**Finding the strain along [001] under uniaxial stress that gives CoCu2Ag (Pmm2) its target uniaxial stress**

We want the strain along [001] under uniaxial stress at which the uniaxial stress of CoCu2Ag (Pmm2) comes to -2.50 GPa, give or take 0.20 GPa, and we are finding it with PBEsol in VASP. The available settings are -1.6, -0.8, +0.8 and +1.6 %, and nothing in between can be run.

We started at -0.8 % and got -1.19 GPa.

So far the result is too high. Since more stretching needs more tensile stress, we moved to -1.6 % next, and that gave -2.43 GPa.

That is within the tolerance, so the search ends here after two runs.